The aim was to find the biaxial strain in the (0001) plane at which the density of SrSb2O6 (P-31m) reached 5.31 g/cm³, within 0.01 g/cm³. Each run was a PBE calculation in VASP. The calculations could be set up only at the following settings: -1.5, 0, +1.5 and +3 %.

The first calculation was done at 0 % and gave 5.23 g/cm³.

The value so far was too low. Since stretching a crystal usually lowers its density, the next run used -1.5 %, which gave 5.32 g/cm³.

Since this lay within the tolerance, the search was complete.

Interpolated between the runs, the setting for exactly 5.31 g/cm³ was about -1.33 %.